**Solving for the pressure at which HfTiO4 (P-4m2) reaches a target volume per atom**

The pressure is varied for HfTiO4 (P-4m2). The aim is a volume per atom of 9.756 Å³, with a tolerance of 0.030 Å³. Quantum ESPRESSO computes each run with PBEsol. We can run the calculation at 0, 3, 6, 9 and 12 GPa, and at no other setting.

The search begins at 0 GPa. This gives 10.293 Å³. The value so far is too high. We know that pressure lowers the volume per atom. The next setting is therefore 6 GPa. It gives 9.989 Å³. From the last two runs, a straight line gives about 10.6 GPa. We take 12 GPa, the nearest setting. It returns 9.736 Å³. That lies within the tolerance. The search took three runs.

The table lists every run described above, in the order in which it was made.

```
pressure (GPa)  volume per atom (Å³)
0                             10.293
6                              9.989
12                             9.736
```